Let's find which strain along [100] under uniaxial stress brings the density of Na2LaYO4 (C2/m) to 4.648 g/cm³, within 0.005 g/cm³. The calculations use SevenNet-l3i5 in SevenNet. The set of possible runs is limited to -3, -2, -1 and 0 %.

So first we try 0 %. That gives 4.544 g/cm³. The current value is too low. It is known that stretching a crystal usually lowers its density. Following that, the next setting is −2 %, with a result of 4.610 g/cm³. A straight line through the last two results hits the target at roughly −3.2 %. The nearest setting to that is −3 %, which gives 4.645 g/cm³. So the result falls within the tolerance, and the search is finished after three runs.